**Electron affinity across films with (100) faces: locating a match**

Which of 8 films with (100) faces has an electron affinity of 4.0 eV, within 0.1 eV? Candidates are calculated one by one with RPBE+D3 in GPAW 26.7.0. Geometries were taken from PBE relaxations done before these calculations. Earlier calculations give the band gap of each candidate:

| candidate | crystal structure | film | band gap (eV) |
|---|---|---|---|
| CsCSN(100) | – | 8 Å, S at the surface | 4.00 |
| Ga2O3(100) | – | 12 Å, Ga at the surface | 2.08 |
| Cs2TeC2SN2(100) | – | 8 Å, Te at the surface | 3.52 |
| Ga5Sb2As2P(100) | Imm2 | 8.3 Å | 1.04 |
| Al2GaAs2P(100) | Imm2 | 8.0 Å | 1.29 |
| AlGa3O6(100) | – | 12 Å, Al at the surface | 2.45 |
| Au4N3F3(100) | C2 | 9.0 Å | 0.33 |
| Ga3InO6(100) | – | 12 Å, In at the surface | 2.10 |

The choice rests on earlier results for films with (100) faces. There, the electron affinity is mostly smaller where the band gap is larger.

To begin, Cs2TeC2SN2(100) was calculated. It gives 1.6 eV. Below target, so Al2GaAs2P(100) is chosen for its smaller band gap of 1.29 eV. It yields 4.0 eV. The search ends here, after two runs. This crystal is the one sought.